# Matching a wanted minimum direct gap across crystals of space group Pm

Among 15 crystals of space group Pm, one with a minimum direct gap of 0.65 eV within 0.03 eV is sought. LDA (VWN) calculations in FLEUR, one candidate at a time. Before these calculations, all structures were relaxed with rev-vdW-DF2. Mean atomic mass, already known, for each candidate:

```
candidate   mean atomic mass (u)
W2SeS3                      90.5
Ge4Se3S                     69.9
Ge3SnTeSe3                  87.6
Ge4SeS3                     58.2
Pb4TeSe2S                  143.3
Mo4Te5SeS2                  97.1
Pb4TeSeS2                  137.4
Mg2CdSnO4                   43.0
Ge4TeSe2S                   76.0
Sn4SeS3                     81.2
HfPtSe2S2                   99.3
Ge4TeSeS2                   70.2
Ge3SnSe4                    81.6
Ge4Te2SeS                   82.1
Ge8Se7S                     72.9
```

In earlier results for crystals of space group Pm, mean atomic masses and minimum direct gaps mostly move in opposite directions: a higher mean atomic mass usually means a smaller minimum direct gap. This guides the choice.

For Mg2CdSnO4, the first candidate, minimum direct gap is 0.99 eV. The result is too high, which points to a higher mean atomic mass. The next candidate is therefore Ge8Se7S, with a mean atomic mass of 72.9 u, and it gives 0.65 eV. Close enough to 0.65 eV, so this is the crystal sought.